Using UPET 0.3.1 with PET-MAD-S 1.6, we look for the thickness of a film with (010) faces at which the surface energy of CaF2 (Pmc2_1) comes to 0.815 J/m², to within 0.001 J/m². Sampling is restricted to 4.2, 8.3, 12.5 and 16.7 Å, with nothing in between.

The search begins at 4.2 Å, with a result of 0.719 J/m². With the first run at a limit of the range and its value too low, the remaining choices all lie on one side. The run at 8.3 Å yields 0.814 J/m². The target of 0.815 J/m² is met within the tolerance, and the search is complete after two runs.